Among 12 crystals that contain antimony, a crystal with an estimated Vickers hardness of 3.67 GPa, within 0.09 GPa, was sought. Candidates were calculated one after another with PBE in the unnamed plane-wave code. Before the search, the mean nearest-neighbour distance of every candidate was available from earlier work, and these values were tabulated as follows.

\begin{tabular}{lrr}
\hline
candidate & structure & mean nearest-neighbour distance (Å) \\
\hline
Ga7Sb3AsP3 & R3 & 2.4617 \\
AlIn5SbAs3P2 & P1 & 2.5612 \\
InAlSb2 & P-4m2 & 2.7496 \\
AlGa3SbAs2P & Cm & 2.4715 \\
Al3InSb2P2 & Cm & 2.4905 \\
Al5InSbAs3P2 & P1 & 2.4614 \\
GaInSb2 & P-4m2 & 2.7532 \\
Al2Ga2Sb3As & Pm & 2.5924 \\
InSb & zinc blende & 2.8733 \\
AlInSbP & Cm & 2.5282 \\
In2BSb2P & P3m1 & 2.4581 \\
Al6SbAs3P2 & Cm & 2.4451 \\
\hline
\end{tabular}

For crystals that contain antimony, a larger mean nearest-neighbour distance had mostly coincided with a lower estimated Vickers hardness in earlier results, so candidates were selected with this in mind.

Starting with Al5InSbAs3P2, the estimated Vickers hardness was found to be 5.44 GPa.

Since the result was too high, the next candidate was chosen with a larger mean nearest-neighbour distance. This was GaInSb2 (2.7532 Å), which gave 3.44 GPa.

A straight line through the last two results placed the target at a mean nearest-neighbour distance of about 2.7196 Å. Of the remaining candidates, InAlSb2 came nearest, with 2.7496 Å, and gave 3.58 GPa.

This crystal therefore matched the target of 3.67 GPa, and the search was complete after three runs.